**Finding the pressure that sets the lattice parameter a of Al2GaB3N6 (Amm2)**

Goal: find the pressure that gives Al2GaB3N6 (Amm2) a lattice parameter a of 5.638 Å, to within 0.020 Å. Each run is a PET-OMAD-S+D3(BJ) calculation in UPET. We can only run the calculations at 0, 1, 2, 3 and 4 GPa.

First run: 0 GPa, giving 6.031 Å. Because pressure usually shortens the lattice parameters, a result that is too high calls for a move toward 2 GPa. That run gives 5.754 Å. From the last two runs, a straight line hits the target at roughly 2.8 GPa. At 3 GPa, the closest setting, the result is 5.625 Å. This lies within the tolerance of the target. The search took three runs.